Setting biaxial strain in the (001) plane to obtain a target strain normal to the plane for Ga3InSbN3 (Cm)

The aim was to find the biaxial strain in the (001) plane at which the strain normal to the plane of Ga3InSbN3 (Cm) reached -2.37 %, within 0.30 %. Calculations with PBEsol in VASP were used to answer this. Only the settings -2.4, -1.2, +1.2 and +2.4 % were available for the runs.

Starting at -1.2 %, the calculated value was 1.20 %.
At this point the result was too high. It is known that a crystal that is stretched in a plane usually gets thinner across it. The search therefore moved to +1.2 %, which gave -1.22 %.
A straight line through the last two runs reached the target at about +2.3 %. The nearest setting available was +2.4 %, which gave -2.48 %.
With the result within the tolerance around the target of -2.37 %, the search was complete after three runs.

Each run from the steps above appears in the table below, listed in the order of execution.

```
strain (%)  normal strain (%)
-1.2                     1.20
1.2                     -1.22
2.4                     -2.48
```